The task is to find, among 10 crystals of space group I4/mmm, a crystal whose shear modulus is 33.0 GPa to within 4.0 GPa. I run PBEsol calculations in the unnamed plane-wave code for one candidate after another. From earlier calculations I already know the volume per atom of each candidate:

| candidate | volume per atom (Å³) |
|---|---|
| Ca4Sb2O | 24.8 |
| LaScSn | 28.4 |
| Ta2CuRu | 15.0 |
| Th2BiN2 | 22.6 |
| CsAuO | 26.1 |
| VRh8 | 13.4 |
| YNi2Si2 | 14.6 |
| NiCu2Ru | 11.8 |
| MnCoNi4Pt2Mo8 | 13.3 |
| TaPd8 | 14.7 |

Earlier results on crystals of space group I4/mmm link a larger volume per atom to a lower shear modulus in most cases, and I rely on that when picking candidates. I begin the search with MnCoNi4Pt2Mo8 and obtain a shear modulus of 127.0 GPa. The result lies above the target. Next I take CsAuO, with a larger volume per atom of 26.1 Å³, and obtain 9.9 GPa. If I draw a straight line through the last two results, the target falls at a volume per atom of about 23.6 Å³. The closest remaining candidate is Th2BiN2, at 22.6 Å³, and it yields 41.0 GPa. A linear estimate based on the last two results points to a volume per atom of about 23.5 Å³. With 24.8 Å³, Ca4Sb2O is the closest candidate left. It gives 35.3 GPa. This candidate is the one I wanted, found after four runs.